### Screening crystals of space group R3m for a chosen effective hole mass

Among 11 crystals of space group R3m, I searched for one with an effective hole mass within 0.040 mₑ of 0.711 mₑ, calculating the candidates one at a time with LAK in VASP 6.6.1. The following table shows, for every candidate, the band gap known from earlier calculations.

```
candidate  band gap (eV)
Si4SnC5            1.504
KLaTeS             2.104
HfGeO3             4.092
ScZnInO4           2.380
MgZnTe2            1.937
YSc2Al2N5          0.927
YSc2Ga2N5          1.448
CuSiAsS            0.597
YSc2In2N5          1.791
TiSnPb2O6          3.108
NaPCO              2.785
```

I relied on a trend seen in earlier results for crystals of space group R3m: where the band gap is larger, the effective hole mass is mostly larger as well.

I started with TiSnPb2O6, which gives 0.836 mₑ. That is too high, so I turned next to a crystal with a smaller band gap: NaPCO, whose band gap is 2.785 eV. It gives 1.194 mₑ. Against the rule of thumb, NaPCO took the result further from the target. The band gap alone does not decide the outcome, and the search goes on. Since the result is too high, the next candidate has a smaller band gap. I chose MgZnTe2 (1.937 eV), which gives 0.318 mₑ. A straight line through the last two results puts the target at a band gap of about 2.317 eV. Of the remaining candidates, ScZnInO4 comes closest (2.380 eV), and it gives 2.014 mₑ. A straight line through the last two results puts the target at a band gap of about 2.040 eV. Of the remaining candidates, KLaTeS comes nearest, at 2.104 eV. It gives 0.710 mₑ. This crystal is the one I was looking for.